Search over share of V replaced by Mo for a target lattice parameter a in V3Pd (Pm-3n)

We run UPET 0.3.1 with PET-OMAD-S at several values of the share of V replaced by Mo until the lattice parameter a of V3Pd (Pm-3n) lies within 0.0020 Å of 4.7504 Å. The setup permits runs at 0, 4.17, 8.33 and 16.67 %. No intermediate or further settings enter the calculation.

Starting at 4.17 %, we find 4.7564 Å.

Too high. A single run gives no direction, so we add a run at 0 %, which yields 4.7470 Å.

Neither 0 % nor 4.17 % gives a result within the tolerance, although the target of 4.7504 Å lies between them and no setting exists in between. The closer of the two is 0 % with 4.7470 Å. Drawing a straight line between both results, we estimate 1.5 %.